SiPbP2 (P3m1): finding the pressure that gives a chosen lattice parameter c

For SiPbP2 (P3m1), the lattice parameter c depends on the pressure. Runs with LDA in VASP 6.6.1 are used to find where it equals 8.520 Å, within 0.030 Å. Calculations can be run only at the settings 0, 2, 4 and 8 GPa.

A first calculation at 2 GPa gives 8.203 Å. The value so far is too low. It is known that pressure usually shortens the lattice parameters. The next setting is therefore 0 GPa, on the side this points to. It gives 8.507 Å. This value is close enough to the target of 8.520 Å. No further run is needed.